To find the biaxial strain in the (0001) plane at which S (R-3) has a minimum direct gap of 4.438 eV within 0.004 eV, runs at several settings are calculated with DSH in VASP. Before these calculations, the structures were relaxed with a different method, HSE06+D3. Calculations are available only at 0, +0.75, +1.5 and +2.25 %.

The calculation at 0 %, the first in the series, gives 4.355 eV. The search began at the end of the range of settings, where the result came out too low. This leaves settings on one side only. With +1.5 % the calculation gives 4.410 eV. The last two runs, joined by a straight line, point to about +2.26 %. The nearest setting on offer is +2.25 %. It gives 4.439 eV. That is close enough to the target of 4.438 eV, and the search stops here.

The following table gives every run mentioned above, listed in the order they were made.

```json
[
  {"strain (%)": 0, "minimum direct gap (eV)": 4.355},
  {"strain (%)": 1.5, "minimum direct gap (eV)": 4.410},
  {"strain (%)": 2.25, "minimum direct gap (eV)": 4.439}
]
```